Which of 17 crystals of four elements has a band gap of 2.7 eV, within 0.2 eV? The band gap is calculated with HSE06 in VASP, one candidate at a time. Known formation energies of the candidates, from earlier calculations:

| candidate | formation energy (eV/atom) |
|---|---|
| AlGa4In3As8 (Pm) | -0.42 |
| InCd2AgSe4 (I-42m) | -0.66 |
| GaInAg2O4 (P2/m) | -1.19 |
| SrAgBiSe3 (P2_1/m) | -0.94 |
| Ga2CdSnAs4 (I-42m) | -0.32 |
| Ga2Cu2TeS3 (C2) | -0.61 |
| Na2AlGaTe4 (Pc) | -0.77 |
| Zn4SiSn3P8 (C2) | -0.27 |
| ThZrTiO6 (Cm) | -3.63 |
| SrGe2PbO6 (Fm-3m) | -1.83 |
| Zn2AlPN4 (I-4) | -0.81 |
| Al2Ga4Sb3P3 (P3m1) | -0.30 |
| Zn2GaAgS4 (Ama2) | -0.73 |
| GaHgSbS (R3m) | -0.30 |
| La2ScInO6 (C2/m) | -3.17 |
| BaNbNO2 (P4mm) | -2.41 |
| Mg2Ge2Sb3As (C2) | -0.18 |

The choice is guided by earlier results for crystals of four elements: a higher formation energy mostly means a smaller band gap. Start with AlGa4In3As8: 0.7 eV. Too low, hence SrGe2PbO6, with formation energy -1.83 eV/atom, which is lower. It gives 1.2 eV. Below the target, so a lower formation energy is needed: BaNbNO2, at -2.41 eV/atom, gives 2.9 eV. So this crystal is the one sought.